Identifying crystals of the Cu3Au type that contain platinum with a target maximum zone-centre phonon frequency without LO shift

The aim is to identify, from 13 crystals of the Cu3Au type that contain platinum, a crystal whose maximum zone-centre phonon frequency without LO shift equals 226 cm⁻¹ with a tolerance of 3 cm⁻¹. Candidates are calculated one after another with PET-OMAD-S in UPET.

Known values of the mean atomic mass for all candidates are summarised as follows.

```
candidate  mean atomic mass (u)
Pt3Sn                    175.99
YPt3                     168.54
ZnPt3                    162.66
ScPt3                    157.55
LuPt3                    190.05
ZrPt3                    169.12
HgPt3                    196.46
Cu3Pt                     96.43
Pt3Pb                    198.11
AuPt3                    195.55
AgPt3                    173.28
InPt3                    175.01
LiPt3                    148.05
```

The choice of candidates is guided by the observation, from earlier results for crystals of the Cu3Au type that contain platinum, that a higher mean atomic mass tends to coincide with a lower maximum zone-centre phonon frequency without LO shift. The search starts with AgPt3, yielding 203 cm⁻¹. With the value too low, a lower mean atomic mass is sought, and ZnPt3 (162.66 u) is selected. It returns 192 cm⁻¹. With ZnPt3, the result diverges from the target despite the rule of thumb, suggesting that factors other than the mean atomic mass also play a role. The search goes on. Since the result lies below the target, the next candidate should have a lower mean atomic mass. The choice is LiPt3 (148.05 u), giving 376 cm⁻¹. A straight line through the last two results places the target at a mean atomic mass of about 159.96 u. Of the remaining candidates, ScPt3 (157.55 u) comes closest and gives 228 cm⁻¹. As this matches the target within the tolerance, the crystal sought has been found and the search terminates.